## Choosing the biaxial strain in the (001) plane that gives LiIn2CuSe4 (I-4) a wanted density

We look for the biaxial strain in the (001) plane at which LiIn2CuSe4 (I-4) has a density of 4.937 g/cm³. A deviation of up to 0.008 g/cm³ is accepted. The calculations use PBE in the unnamed plane-wave code. The available settings are limited to -3.6, -2.4, -1.2 and 0 %.

A first calculation at 0 % yields 4.892 g/cm³. The current value is too low. From physics, stretching a crystal usually lowers its density. The search therefore moves to -1.2 %. This run gives 4.942 g/cm³. That meets the target of 4.937 g/cm³. No further runs are needed. If we interpolate between the runs, exactly 4.937 g/cm³ corresponds to about -1.08 %.